Tuning the band gap of AlGaO3 (Cm) by biaxial strain in the (010) plane

Find the biaxial strain in the (010) plane at which AlGaO3 (Cm) has a band gap of 3.26 eV, within 0.02 eV. The runs use PBEsol in GPAW 26.7.0. The structures had been relaxed beforehand with a different method, PBE. The available settings are limited to -3, -2, -1 and 0 %.

We begin at 0 % and obtain 2.92 eV. Since the first run sat at the end of the range and came out too low, the search can move in one direction only. Step: -2 %, giving 3.16 eV. A linear estimate gives about -2.8 %. The nearest setting that can be run is -3 %. It gives 3.27 eV. Close enough to 3.26 eV, within the tolerance. Done.